### A search among crystals that contain selenium for a chosen longitudinal speed of sound

Among 8 crystals that contain selenium, I wanted to find one with a longitudinal speed of sound of 3.58 km/s, allowing 0.03 km/s. Rather than calculating all of them, I computed the longitudinal speed of sound with PBE+D3(BJ) in the unnamed plane-wave code for one candidate after another. The following table shows the mean atomic mass for each candidate, known in advance.

| candidate | structure | mean atomic mass (u) |
|---|---|---|
| PtSe2 | Pa-3 | 117.67 |
| InSe | rock salt | 96.90 |
| PtTeSe | P3m1 | 133.88 |
| HgSe | wurtzite | 139.78 |
| CdSe | wurtzite | 95.69 |
| NaAsSe2 | R-3m | 63.96 |
| RuSe2 | Pa-3 | 86.34 |
| CdSe | rock salt | 95.69 |

My choice is guided by earlier results for crystals that contain selenium, in which those with a higher mean atomic mass mostly show a lower longitudinal speed of sound. For PtSe2, the first candidate, I obtain 4.14 km/s. The result is above the target. Moving to a higher mean atomic mass, I took PtTeSe, at 133.88 u, which gives 3.58 km/s. This is the crystal I was looking for, so the search ends here, after two runs.